**Setting the pressure so that LiNbO3 (R-3) has the required lattice parameter c**

Find the pressure that brings the lattice parameter c of LiNbO3 (R-3) to 13.4256 Å within 0.0500 Å. Calculations use PBEsol in VASP 6.6.1. The runs are restricted to 0, 4, 8 and 12 GPa, and no other settings are available.

At 0 GPa the result is 14.1567 Å.

The value so far is too high. Since pressure usually shortens the lattice parameters, the next setting to try is 4 GPa, which gives 13.8081 Å.

Linearly, the target would lie at about 8.4 GPa. The closest setting available is 8 GPa. It gives 13.5394 Å.

Continuing in the same direction, at 12 GPa the result is 13.3097 Å.

So no available setting reaches 13.4256 Å within the tolerance: 8 GPa and 12 GPa are neighbours whose results lie on either side of it. We settle on 8 GPa, the closer of the two, with 13.5394 Å. By linear interpolation the target corresponds to about 10.0 GPa.